# Density of SnPbSb2 (R3m) as a function of pressure

PBE+D3(BJ) calculations in VASP 6.6.1 locate the pressure that gives SnPbSb2 (R3m) a density of 6.12 g/cm³, within 0.05 g/cm³. We can run calculations only at 0, 1, 2 and 3 GPa.

We start at 0 GPa and obtain 5.90 g/cm³.
The current result is too low, and pressure raises the density. The search therefore tries 1 GPa next and obtains 6.12 g/cm³.
This is close enough to 6.12 g/cm³ to meet the tolerance, so no further runs follow.